At which biaxial strain in the (010) plane does the band gap of La2TaSbO8 (Cm) come to 3.075 eV, within 0.010 eV? Calculations with PBEsol in CP2K answer this. No values are stored for settings other than -1, 0, +1 and +2 %.

Starting at 0 % gives a value of 2.991 eV. At this point the value is too low. To find out which way to go, a run at +1 % is added, and it gives 2.924 eV.

By a linear estimate from the last two runs, the target lies at about −1.3 %. Running at −1 %, the nearest available setting, gives 3.069 eV. That result is close enough to 3.075 eV, and the search stops after three runs.